# Matching a wanted effective hole mass across crystals that contain chlorine

Goal: an effective hole mass of 0.7 mₑ, within 0.1 mₑ, among 8 crystals that contain chlorine. Candidates are calculated singly with LDA in SIESTA. All calculations start from structures that had been relaxed with r2SCAN. Earlier calculations give the band gap of each candidate:

```
candidate,structure,band gap (eV)
MgHCl,P6_3/mmc,2.6
Ga4Cl7,R-3m,2.8
CsRbAgAsCl6,F-43m,1.1
K3BiCl6,Fm-3m,3.8
CsRbAgBiCl6,F-43m,1.6
K3SbCl6,Fm-3m,3.2
CsRbAgSbCl6,F-43m,1.2
K3PCl6,Fm-3m,2.9
```

Earlier results hold a useful trend for crystals that contain chlorine. Their effective hole masses mostly rise with their band gaps, so a larger band gap points to a larger effective hole mass, and this guides the choice. First comes CsRbAgBiCl6, whose effective hole mass is 0.4 mₑ. Too low, so we move to a larger band gap. For MgHCl, with 2.6 eV, the result is 0.7 mₑ. Its value matches the target of 0.7 mₑ within the tolerance, so this is the crystal we were looking for.